The goal is the biaxial strain in the (010) plane at which YScSi2O7 (C2) has a mean nearest-neighbour distance of 1.7451 Å, to within 0.0006 Å. Each run uses PBE in CP2K. The available settings are 0, +1, +2 and +3 %. No others can be computed.

The first setting tried is 0 %. It yields 1.7401 Å. So far the result is too low. We know that stretching a crystal usually moves its atoms apart. That points to +2 %, which gives 1.7464 Å. The target is crossed somewhere between 0 % and +2 %. A run at +1 % gives 1.7432 Å. No setting meets the target of 1.7451 Å. The neighbouring settings +1 % and +2 % bracket it, but neither result is within the tolerance. The closer one is +2 %, with 1.7464 Å. A straight line between the two results reaches 1.7451 Å at about +1.6 %.